Our task is to find the strain along [0001] under uniaxial stress at which Cd3Te2Se (P3m1) has a mean nearest-neighbour distance of 2.7019 Å, within 0.0007 Å. We shall do this by running bond-order calculations in LAMMPS. You cannot pick any setting you like, though. A run can be carried out at -1, 0, +1 and +2 % only.

We begin at 0 %, which gives 2.7059 Å. So far the value is too high. Since stretching a crystal usually moves its atoms apart, the next setting to try is −1 %, which gives 2.7018 Å. The result is close enough to the target value of 2.7019 Å, so no further runs are needed. Interpolating between the runs we have made, exactly 2.7019 Å corresponds to about −0.98 %.